Matching a wanted bulk modulus within crystals of space group P-6m2

We search 11 crystals of space group P-6m2 for a bulk modulus of 380.4 GPa, within 10.0 GPa, running PBEsol in VASP 6.6.1 on a single candidate at each step. The table below collects the volume per atom of the candidates from earlier calculations.

```
candidate  volume per atom (Å³)
Ta2W3C5                  10.691
CrMo3N4                   9.344
Mg2PCl                   22.434
NbW2CN2                  10.321
ZrHfC2                   12.444
Sc5AlN6                  12.693
InAu2Sb                  22.359
SrLiAs                   23.528
Al3Pt                    15.628
BaCaO2                   16.890
KSnPBr2                  31.719
```

For crystals of space group P-6m2, earlier results indicate that the volume per atom and the bulk modulus mostly move in opposite directions. The search therefore picks candidates by their volume per atom.

1. First, we calculate Mg2PCl and obtain 50.6 GPa.
2. Since the value is too low, the next choice is CrMo3N4, with a smaller volume per atom of 9.344 Å³. The calculation returns 381.0 GPa.

This result meets the target: CrMo3N4 gives 381.0 GPa, found after two runs.